Which share of Si replaced by Ti gives SiO2 (P3_121) a volume per atom of 13.295 Å³, within 0.300 Å³? Calculations with PBE in VASP settle this. The workflow accepts only 0, 33.3, 66.7 and 100 % as settings, so the answer has to come from this list.

Our first run uses 66.7 % and returns 17.934 Å³. This is too high, and one run does not show which way to go, so we try 0 % next. It gives 13.430 Å³. This lies within the tolerance, so the search stops here after two runs.